## Search over thickness of a film with (10-10) faces for a target electron affinity of K2TiF6 (P-3m1)

For K2TiF6 (P-3m1), the thickness of a film with (10-10) faces is sought at which the electron affinity equals 2.496 eV to within 0.004 eV. The runs were made in the unnamed plane-wave code with PBEsol. The runs are limited to 4.9, 9.9, 14.8 and 19.8 Å, and no other settings can be calculated.

A first run was made at 14.8 Å, giving 2.487 eV. A second run at 4.9 Å was needed, because the value was too low and one run alone gives no direction. It yielded 2.310 eV.

The next run was made on the other side, at 19.8 Å, because the last step had gone the wrong way. It gave 2.496 eV. This agrees with the target of 2.496 eV within the tolerance. The search is therefore completed, after three runs.

All runs described above are listed below in the order in which they were carried out.

```
thickness (Å)  electron affinity (eV)
14.8                            2.487
4.9                             2.310
19.8                            2.496
```